Identification of a crystal with a target volume per atom among crystals that contain oxygen

Calculations with PBEsol in Quantum ESPRESSO are used to search 14 crystals that contain oxygen for one with a volume per atom of 14.82 Å³, within 0.20 Å³. Only one candidate is calculated at a time. The mean atomic mass of each candidate is already known and is listed below.

| candidate | structure | mean atomic mass (u) |
|---|---|---|
| KLiNb2O6 | R32 | 32.78 |
| CaCoO2 | P4/mmm | 32.75 |
| CuBO2 | P2_1/c | 26.59 |
| Ti3GeO8 | P2 | 28.69 |
| LaY3Al4O12 | Im-3m | 35.28 |
| CaHf4Zn2SnO12 | Immm | 59.77 |
| Zr2SiGeO8 | I-4 | 34.26 |
| Sr2HfTiO6 | P4/mmm | 49.76 |
| Ba2TiVO6 | P4/mmm | 46.95 |
| Ba2Ca2Zn3HgO8 | P4/mmm | 54.97 |
| ZrTiSn2O6 | P4/mmm | 47.25 |
| ScCuW2O8 | P2 | 50.35 |
| In3Cu5O4 | C2 | 60.52 |
| Ta2PbBi2O9 | I4/mmm | 80.79 |

Earlier results for crystals that contain oxygen show a tendency for a higher mean atomic mass to go with a larger volume per atom, and this tendency guides the search.

Sr2HfTiO6 is calculated first. The result is 12.72 Å³.

Since the result falls short of the target, the next candidate should have a higher mean atomic mass. In3Cu5O4 is chosen (60.52 u), and 15.75 Å³ is obtained.

A straight-line estimate gives a mean atomic mass of approximately 57.22 u for the target. Of the candidates left, Ba2Ca2Zn3HgO8 lies nearest, at 54.97 u, and a value of 14.95 Å³ is found.

The search is concluded here, as this crystal gives the required value.